Here are 10 crystals of space group R3m that contain nitrogen. We want one whose Young's modulus comes to 115 GPa, within 9 GPa. Candidates are calculated one after another with PET-MAD-S 1.6 in UPET.

The formation energy of every candidate is known from previous calculations. Here they are.

| candidate | formation energy (eV/atom) |
|---|---|
| InBAsN | −0.19 |
| CdGeN2 | 0.20 |
| HfVSiN | −0.87 |
| TiAlN2 | −1.51 |
| VWCN | −0.43 |
| GaB4As2N3 | −0.12 |
| In5As2P2N | −0.20 |
| InBSbN | 0.01 |
| HfTi4CN4 | −1.81 |
| InBPN | −0.28 |

For crystals of space group R3m that contain nitrogen, the formation energy and the Young's modulus tend to move in opposite directions. Earlier results show that a higher formation energy mostly means a lower Young's modulus. The search follows that hint. First up is TiAlN2, with a result of 263 GPa. That is too high, so the next candidate should have a higher formation energy. The choice is VWCN, whose formation energy is −0.43 eV/atom. It gives 310 GPa. Against expectation, the result for VWCN drifts away from the target. So the formation energy is only part of the picture. The search carries on. Being too high, the result led to the choice of InBSbN, a crystal with a higher formation energy of 0.01 eV/atom, which yielded 94 GPa. The last two results define a straight line. It reaches the target at a formation energy of roughly −0.03 eV/atom. GaB4As2N3, at −0.12 eV/atom, is the nearest candidate left, and it gives 118 GPa. The result falls within the tolerance. This is the crystal the search set out to find.